### Which of the crystals of four elements meets a density target

Aim: among 11 crystals of four elements, find one with a density of 2.472 g/cm³, within 0.500 g/cm³. Candidates are calculated one by one with PET-OMAD-S in UPET.

Each candidate's mean atomic mass is already available:

| candidate | mean atomic mass (u) |
|---|---|
| AlB5P2N4 (Cm) | 17 |
| Hf3VC2N2 (R3m) | 80 |
| Li4Al3GaC4 (P-43m) | 19 |
| ZrTaNb2N4 (R-3m) | 64 |
| HfSiGe2O8 (Cmm2) | 40 |
| SrCa2SbN (P4/mmm) | 61 |
| Sr2ZnWO6 (P2_1/c) | 52 |
| HfTaWC3 (Imm2) | 97 |
| HfSi2GeO8 (Pmmm) | 36 |
| Al3B3SbN5 (Amm2) | 25 |
| TaW4CN4 (P-6m2) | 98 |

Among crystals of four elements, those with a higher mean atomic mass have mostly had a higher density in earlier results. The choice follows this trend.

For HfTaWC3, calculated first, the result is 14.514 g/cm³.

The result is too high. The next candidate is Li4Al3GaC4, with a lower mean atomic mass of 19 u. It gives 3.181 g/cm³.

A lower mean atomic mass should lower the result. Candidate AlB5P2N4 (17 u) gives 2.475 g/cm³.

With 2.475 g/cm³, AlB5P2N4 meets the target. Runs made: three runs.